For Sc2GeTe3Se (Imm2), the question is which strain along [001] under uniaxial stress yields a density of 5.409 g/cm³ within 0.010 g/cm³. Calculations with PBEsol, carried out in GPAW, provide the answer. It should be kept in mind that the calculations were restricted to -1.5, 0, +1.5 and +3 %.

A first calculation at 0 % gives a value of 5.548 g/cm³. The current value is too high, and the physics offers a clear guide here: stretching a crystal usually lowers its density. Following this, the search turns to +1.5 %, where the value is 5.478 g/cm³. Fitting a straight line to the last two results gives an estimate of about +3.0 %. The nearest available choice is +3 %, where the calculation returns 5.415 g/cm³. With the result now inside the tolerance, the search ends. It required three runs in all.